The question was what share of Ti replaced by Si brings the lattice parameter c of BaTiO3 (R3m) to 7.142 Å, give or take 0.008 Å. I searched for the answer with HSE06 in the unnamed plane-wave code. I can't choose the setting freely. The runs can be done at 0, 7.14, 11.11 and 25 % and at no other values.

My first run, at 7.14 %, gave 7.003 Å.
Since the value was too low and one run says nothing about the direction, I checked 25 % too and found 7.144 Å.
This is close enough to 7.142 Å, and the search ended with that run.